At which strain along [001] under uniaxial stress does the density of Co2NiSn2S2 (C2/m) come to 7.14 g/cm³, within 0.01 g/cm³? This question is addressed by MACE-MPA-0 calculations performed with MACE. No settings other than -1, 0, +1 and +2 % were included in the calculations.

Starting at 0 %, we obtain 7.18 g/cm³. The result to date is too high. It is established that stretching a crystal usually lowers its density, so the search continues with +2 %, for which a value of 7.11 g/cm³ is obtained. A straight line through the last two runs reaches the target at approximately +1.1 %. The nearest available setting, +1 %, gives 7.14 g/cm³. The result agrees with 7.14 g/cm³ to within the tolerance, so the search ends here, after three runs in total.